Setting the shear modulus of Zr6VTe2 (P-62m) by varying the share of Zr replaced by Sc

Using PET-MAD-S 1.6 in UPET 0.3.1, we search for the share of Zr replaced by Sc at which the shear modulus of Zr6VTe2 (P-62m) equals 34.76 GPa, give or take 0.50 GPa. Since calculations could be done at 16.7, 66.7, 83.3 and 100 % only, the question must be answered among these values.

The search opens with a run at 66.7 %, which gives 37.40 GPa.
We are above the target, but one result is not enough to fix the direction. A run at 100 % gives 33.36 GPa.
From a straight line through the two latest points, the target should lie at roughly 88 %. A run at 83.3 %, the nearest setting to this, yields 35.78 GPa.
The target of 34.76 GPa lies between the results for 83.3 % and 100 %, which are neighbouring settings, but neither result is within the tolerance. The closer of the two is 83.3 %, at 35.78 GPa. A straight line between them would reach the target at about 90 %.

For reference, the table below gathers all the runs, in the order in which they were made.

```
share replaced (%),shear modulus (GPa)
66.7,37.40
100,33.36
83.3,35.78
```